For Ta2W3Si8Ge2 (Fmm2), the aim is a mean nearest-neighbour distance of 2.6373 Å, within 0.0007 Å, by adjusting the biaxial strain in the (001) plane. Each run is calculated with r2SCAN in the unnamed code. Calculations are available only at 0, +1, +2 and +3 %.

The search starts at 0 %, which gives 2.6385 Å. The first run, at the extreme end of the available settings, gives a value above the target, so only the settings on one side remain. The next is +2 %, which gives 2.6259 Å. Since the target falls between the results at 0 % and +2 %, the next run is at +1 %, which gives 2.6351 Å. The target of 2.6373 Å lies between the results for the neighbouring settings 0 % and +1 %, yet neither comes within the tolerance. The closer is 0 %, with 2.6385 Å, and a straight line between the two results reaches the target at about +0.4 %.